mBJ calculations in VASP 6.6.1 are run on 11 crystals that contain indium, one at a time, until one shows an effective electron mass of 0.206 mₑ within 0.030 mₑ. Before these calculations, the structures were relaxed with r2SCAN. Known minimum direct gaps from earlier calculations, one per candidate:

```
candidate   structure  minimum direct gap (eV)
YTaNbInO8          P2                    4.596
Sc4GaIn3N8         Pm                    2.257
GaIn5As6         P31m                    0.665
InCdAsS           R3m                    1.196
In2BN3         P6_3mc                    1.275
Ga5InN6            R3                    2.514
AlIn3N4            Pm                    1.380
In4AgAu3O8       Imm2                    0.736
GaInS2           I222                    0.601
Sc5InN6            Cm                    2.788
Rb2KInF6        Fm-3m                    8.905
```

In earlier results on crystals that contain indium, the effective electron mass was mostly larger for those with a larger minimum direct gap. This trend guides the choice. We begin with Sc4GaIn3N8. Its effective electron mass comes out as 0.469 mₑ. The value is too high. Moving to a smaller minimum direct gap, we take In2BN3, whose minimum direct gap is 1.275 eV, and obtain 0.177 mₑ. The result meets the target, so this crystal ends the search.